At which biaxial strain in the (001) plane does the volume per atom of KZnF3 (cubic perovskite) come to 13.772 Å³, within 0.010 Å³? I answered this with calculations using AM05 in VASP. Only -0.5, 0, +0.5 and +1 % can be used as settings.

I started at 0 %, which gives 13.599 Å³.
At this point the result was too low. It is known that stretching a crystal usually gives it more volume, so the next run used +1 % and gave 13.771 Å³.
The value is within the tolerance, so the search was complete after two runs.